# Matching a wanted maximum zone-centre phonon frequency without LO shift across crystals that contain nitrogen

The task: find one of 14 crystals that contain nitrogen whose maximum zone-centre phonon frequency without LO shift is 755 cm⁻¹, within 10 cm⁻¹. We calculate candidates one by one with PBEsol in the unnamed code.

Here is the mean nearest-neighbour distance of each candidate, as known from earlier calculations.

```
candidate      structure  mean nearest-neighbour distance (Å)
Na2MnN2            P-3m1                                 2.12
HfTi2TaN4          I-4m2                                 2.14
AlGa4N5            I-4m2                                 1.93
ZrHf2C2N           P-3m1                                 2.28
Sc3Al3Ga5BN12       P31m                                 1.87
ZrNbMo2N4         P4/mmm                                 2.16
ZrW3N4              C2/m                                 2.11
Zr2TaSbN4          P-6m2                                 2.24
CrMo3N4            P-6m2                                 2.10
AlGa2In3N6          P31m                                 1.97
TiTaNbN3            Amm2                                 2.18
Ba2SiGeN4            I-4                                 2.02
InBN2              P-3m1                                 1.60
Ti2VMoN2            Imm2                                 1.99
```

We draw on earlier results for crystals that contain nitrogen. In these, a larger mean nearest-neighbour distance mostly means a lower maximum zone-centre phonon frequency without LO shift. That steers the choice. ZrHf2C2N goes first. It gives 643 cm⁻¹. The value falls short. We choose TiTaNbN3, whose mean nearest-neighbour distance of 2.18 Å is smaller. The calculation yields 594 cm⁻¹. Against expectation, TiTaNbN3 takes us further from the target. Other factors besides the mean nearest-neighbour distance matter. We keep searching. We need a higher value, so we move to a smaller mean nearest-neighbour distance. CrMo3N4 has 2.10 Å and gives 635 cm⁻¹. Fit a straight line to the last two results. The target sits at a mean nearest-neighbour distance of about 1.87 Å. Sc3Al3Ga5BN12, with 1.87 Å, is the best match left and yields 788 cm⁻¹. A straight line through the two latest results points to a mean nearest-neighbour distance near 1.92 Å. The remaining candidate closest to this is AlGa4N5 (1.93 Å). The calculation yields 760 cm⁻¹. So this crystal is the one we want. The search ends.